The question was what biaxial strain in the (010) plane brings the density of CoPt3Si4 (P2_1/m) to 11.276 g/cm³, give or take 0.010 g/cm³. I searched for the answer with LDA in SIESTA. Runs are possible only at 0, +1, +2 and +3 %.

The first calculation was at 0 %. It came out at 11.366 g/cm³. The last result was too high, and since stretching a crystal usually lowers its density, +1 % was the sensible next setting. That run gave 11.278 g/cm³. This is close enough to 11.276 g/cm³, and the search ended with that run.